### Share of Te replaced by S as a control on the density of In2TeC (R3m)

For In2TeC (R3m), the question is which share of Te replaced by S yields a density of 5.7 g/cm³ within 0.1 g/cm³. Calculations with PBE, carried out in VASP 6.6.1, provide the answer. Calculations are available only at the following settings: 0, 33.3, 66.7 and 100 %.

Starting at 66.7 %, the result is 5.5 g/cm³. This is too low, and a single run does not show which way to go, so a second run is made at 100 %. It gives 5.3 g/cm³. From a linear estimate based on the last two runs, the target should lie near 33 %. A run at the nearest available setting, 33.3 %, gives 5.7 g/cm³. This meets the target of 5.7 g/cm³ within the tolerance, which concludes the search after three runs.